Task for In4As3P (Pmm2): tune the biaxial strain in the (001) plane until the band gap hits 0.279 eV, within 0.020 eV. All runs use LAK in VASP. We take structures that were relaxed beforehand with PBE, not with the method of these calculations. The setup allows runs at 0, +1.2, +2.4 and +3.6 % and at no other settings.

Starting point +3.6 %. Result: 0.146 eV. At the extreme setting tried first, the value is too low, so only one direction is open. The next run takes +2.4 % and returns 0.282 eV. That lies close enough to 0.279 eV, and the search ends after two runs.